Finding the biaxial strain in the (001) plane at which GaAl3N4 (Pm) reaches a given band gap

Aim: find the biaxial strain in the (001) plane at which GaAl3N4 (Pm) has a band gap of 4.003 eV (tolerance 0.020 eV). Method: r2SCAN, run in GPAW 26.7.0. Structures were relaxed beforehand with PBEsol. Possible settings for the runs: 0, +0.75, +1.5 and +2.25 % only.

Began at 0 % and got 4.224 eV. An end setting was used first and its value is too high. Only one side is left to search, and +0.75 % comes next, with 4.149 eV. Drawing a straight line through the last two points puts the target near +2.21 %. The closest setting on offer is +2.25 %. Result: 3.846 eV. The last two runs, joined by a straight line, meet the target at roughly +1.47 %. Using +1.5 %, the nearest available, gives 4.003 eV. That meets the target of 4.003 eV within tolerance. No further runs needed.

The runs, tabulated in the order they were performed:

```
strain (%)  band gap (eV)
0                   4.224
0.75                4.149
2.25                3.846
1.5                 4.003
```